The search asks which of 8 crystals of space group Fmm2 that contain rhodium has a density of 7.815 g/cm³, within 0.100 g/cm³. The density is calculated with PET-OMat-S in UPET 0.3.1, one candidate at a time.

The table below gives the mean atomic mass of each candidate, which was already known before the search began.

```
candidate,mean atomic mass (u)
Al2NiCu2Rh3,68.6
CoNi2Cu3Rh2,71.6
PtRh7,114.4
Al2Ni3Cu2Rh,57.5
NiCuRh,75.0
Co3Ni2CuRh2,70.4
Al4CoNi2Rh,48.4
Al3Cu2Rh,51.8
```

In earlier results for crystals of space group Fmm2 that contain rhodium, a higher density mostly appears together with a higher mean atomic mass, and the search used this relation to decide which candidates to calculate.

The first candidate is Al3Cu2Rh, which gives 6.085 g/cm³. The result is too low. A crystal with a higher mean atomic mass is chosen next, namely Al2NiCu2Rh3, with 68.6 u, and the calculation gives 8.686 g/cm³. From a straight line through the previous two points, the target should correspond to a mean atomic mass of about 63.0 u. The candidate nearest to this is Al2Ni3Cu2Rh, with 57.5 u, which gives 7.841 g/cm³. That result matches the target of 7.815 g/cm³, so this crystal is the one that was sought.